**Search among crystals of three elements for a crystal with the wanted band gap**

Aim: find among 9 crystals of three elements one whose band gap is 3.6 eV, within 0.1 eV. Candidates are run one by one with SOGGA in VASP 6.6.1. These runs used structures relaxed previously with r2SCAN+D3(BJ). For guidance, the known mean atomic mass of each candidate:

| candidate | structure | mean atomic mass (u) |
|---|---|---|
| TiPtSe4 | P2/m | 93 |
| GaInSe2 | Cm | 86 |
| GaIn7Se8 | Cm | 94 |
| TiPtTe4 | P2/m | 126 |
| TiPtS4 | P2/m | 62 |
| FeC5O5 | C2/c | 18 |
| Hf2NbTe6 | P-31m | 135 |
| Ga7InSe8 | Cm | 77 |
| HfNb2Te6 | P-31m | 126 |

For crystals of three elements, earlier data show a smaller band gap mostly accompanying a higher mean atomic mass. That trend informs which candidate comes next. Starting with TiPtTe4: 0.0 eV. As the result is below the target, the next candidate should have a lower mean atomic mass. TiPtS4, at 62 u, comes out at 0.4 eV. The value falls short, so we pick FeC5O5, with a lower mean atomic mass of 18 u. Result: 3.6 eV. That matches the target of 3.6 eV. Search closed after three runs.